**Determination of the strain along [100] under uniaxial stress at which NbRuO4 (Cmmm) attains a prescribed mean nearest-neighbour distance**

Calculations with MACE-MPA-0, performed with MACE, are used to establish at which strain along [100] under uniaxial stress the mean nearest-neighbour distance of NbRuO4 (Cmmm) comes to 2.038 Å within 0.001 Å. The settings open to calculation are restricted to -0.8, 0, +0.8 and +1.6 %.

The search is begun at 0 %, where 2.033 Å is obtained. Because the current result is too low and stretching a crystal usually moves its atoms apart, the search proceeds to +0.8 %. The value found there is 2.038 Å. The tolerance is thereby met, and no further runs are needed.